Which of 9 crystals of space group R3m has an elastic constant C33 of 129.9 GPa within 3.0 GPa? The elastic constant C33 is calculated with PET-MAD-S 1.6 in UPET 0.3.1, one candidate at a time.

The mean nearest-neighbour distance of each candidate, known from earlier calculations, is listed below.

```
candidate       mean nearest-neighbour distance (Å)
Cs3RbLi2In2I12                                3.158
Al4Sb3As                                      2.594
MgPb3Te2Se2                                   3.038
ZnCdSe2                                       2.505
Si12Ge3Sn                                     2.381
Zn5TeS4                                       2.356
Re3WTe4S4                                     2.488
Hg5Te2Se2S                                    2.680
Si5Ge6Sn3                                     2.457
```

The choice uses the trend found earlier for crystals of space group R3m: a larger mean nearest-neighbour distance mostly comes with a lower elastic constant C33.

First, Re3WTe4S4 is calculated, giving 122.6 GPa. The value falls short of the target, so Si5Ge6Sn3, with a smaller mean nearest-neighbour distance of 2.457 Å, comes next and gives 130.0 GPa. This is the crystal sought, and the search ends.